Among 8 crystals of space group Pmm2, a crystal is sought whose bulk modulus is 60.22 GPa, to within 10.00 GPa. For this purpose the bulk modulus is calculated candidate by candidate with PBEsol using the unnamed plane-wave code. Values of the volume per atom are available from earlier calculations for all candidates and are summarised in the following table.

| candidate | volume per atom (Å³) |
|---|---|
| AlTlAsP | 24.8 |
| TaWMo2N4 | 10.1 |
| Al2B4AsP5 | 14.5 |
| Al5InP6 | 21.2 |
| Al4SbAsP2 | 23.0 |
| PtRuW2 | 14.8 |
| Ga6Sb5P | 27.0 |
| GaIn3Sb3As | 31.4 |

In earlier results for crystals of space group Pmm2, the bulk modulus mostly falls as the volume per atom rises, a larger volume per atom going with a lower bulk modulus. This trend guides the selection. A value of 73.00 GPa results for Al4SbAsP2, the first candidate. To lower the result, a crystal with a larger volume per atom is required, and AlTlAsP, with 24.8 Å³, is selected. It gives 63.35 GPa. Since this value lies within the tolerance, the crystal is identified as the one that was sought, two runs having been made in all.